At which biaxial strain in the (001) plane does the mean nearest-neighbour distance of LaNi2As2 (P4/nmm) come to 2.5693 Å? We accept results within 0.0005 Å. The calculations use PET-OMat-S in UPET. Only the following settings are possible for the runs: -3.6, -2.4, -1.2 and 0 %.

We start at -3.6 %. The result is 2.5498 Å. The result was too low, so the setting had to change. From physics, stretching a crystal usually moves its atoms apart. This points to -2.4 %, which gave 2.5601 Å. The last two runs give a linear estimate of about -1.3 %. The nearest available setting is -1.2 %. It gives 2.5690 Å. That is close enough to the target of 2.5693 Å. The search stops here.